Films that contain scandium: screening by ionisation energy

Search among 16 films that contain scandium for one with an ionisation energy of 3.4 eV, with a tolerance of 0.1 eV. The ionisation energy of each candidate is calculated in turn, with r2SCAN in VASP.

The table below collects the band gap of each candidate, known from previous calculations.

| candidate | crystal structure | film | band gap (eV) |
|---|---|---|---|
| ScCuTe2(11-20) | P3m1 | 6.4 Å | 0.72 |
| ScGaN2(11-20) | P3m1 | 5.0 Å | 1.85 |
| ScN(110) | zinc blende | 5.1 Å | 1.45 |
| ScInO3(0001) | R-3 | 14.3 Å | 3.45 |
| ScInCu2O4(11-20) | P-3m1 | 6.5 Å | 0.85 |
| YSc2AlInN5(010) | Imm2 | 6.9 Å | 1.33 |
| ScIn2Cu3O6(010) | C2/m | 9.8 Å | 0.87 |
| Sc2GaN3(100) | Cmc2_1 | 16.1 Å | 1.37 |
| YSc2In3N6(100) | C2/m | 13.9 Å | 1.72 |
| Sc4AlN5(010) | Immm | 4.4 Å | 1.21 |
| MgSc2GeO6(010) | P2_1/c | 5.3 Å | 3.90 |
| LiScO2(001) | P4_12_12 | 4.9 Å | 3.70 |
| Sc2Ga3N5(110) | – | 8 Å, Sc at the surface | 0.86 |
| ScAlN2(010) | Cm | 10.1 Å | 2.89 |
| ScAlIn2N4(010) | Cm | 3.4 Å | 2.06 |
| Sc4AlInN6(010) | C2/m | 14.0 Å | 0.92 |

Among films that contain scandium, a larger band gap has mostly gone with a higher ionisation energy in earlier results, so the choice is made with that in mind. The search starts with Sc2Ga3N5(110), whose ionisation energy comes out at 3.0 eV. The result lies below the target, so the search moves to a larger band gap. YSc2AlInN5(010), at 1.33 eV, gives 3.9 eV. The two most recent results, joined by a straight line, point to a band gap of roughly 1.07 eV. Sc4AlN5(010), with 1.21 eV, is the nearest remaining candidate, and its calculation gave 3.6 eV. The result lies above the target, so the search moves to a smaller band gap. Sc4AlInN6(010), at 0.92 eV, gives 3.5 eV. Close enough to 3.4 eV. This crystal is the one, found after four runs.